## LaLuO3 (P3m1) and the biaxial strain in the (11-20) plane needed for a target volume per atom

At which biaxial strain in the (11-20) plane does the volume per atom of LaLuO3 (P3m1) reach 14.69 Å³, within 0.02 Å³? Calculations with PET-OMat-S in UPET answer this. Each candidate setting must come from this list: -1.6, -0.8, 0, +0.8 and +1.6 %.

Starting at +1.6 %, we get 14.92 Å³.

The current value is too high. It is known that stretching a crystal usually gives it more volume, so the search shifts to +0.8 % and finds 14.81 Å³.

A linear estimate places the target around −0.07 %. We take the nearest setting, 0 %, and obtain 14.70 Å³.

The value falls inside the tolerance around the target, which ends the search after three runs.